**Which of the crystals with the Heusler structure that contain ruthenium reaches a given minimum optical phonon frequency**

Among 12 crystals with the Heusler structure that contain ruthenium, the search looks for one with a minimum optical phonon frequency of 140 cm⁻¹ (within 4 cm⁻¹). Each candidate is calculated separately with PET-MAD-S 1.6 in UPET. The following table shows the mean atomic mass of all candidates, known in advance.

| candidate | mean atomic mass (u) |
|---|---|
| NbAgRu2 | 100.7 |
| InRu2W | 125.2 |
| TiNbRu2 | 85.7 |
| RuWMo2 | 119.2 |
| LiCrRu2 | 65.3 |
| AgRu2W | 123.5 |
| TiAlRu2 | 69.2 |
| NbPtRu2 | 122.5 |
| AlRu2Mo | 81.3 |
| NbAlRu2 | 80.5 |
| RuWGe2 | 107.5 |
| AlRu2W | 103.2 |

Among crystals with the Heusler structure that contain ruthenium, earlier results suggest that the minimum optical phonon frequency mostly falls as the mean atomic mass rises. The search uses this to choose the next candidate.

For the first candidate, RuWMo2, the calculation gives 89 cm⁻¹.

To bring the result up, the search picks a crystal with a lower mean atomic mass: AlRu2Mo (81.3 u). It gives 134 cm⁻¹.

A linear estimate from the last two results places the target near a mean atomic mass of 76.2 u. The closest remaining candidate is NbAlRu2, at 80.5 u. It gives 195 cm⁻¹.

The search ends here without a match. Judging by the results so far and by the rule that guided the search, the wanted crystal should have a mean atomic mass between 80.5 u and 81.3 u, but none of the untried candidates lies in that range. The closest result was that of AlRu2Mo, at 134 cm⁻¹.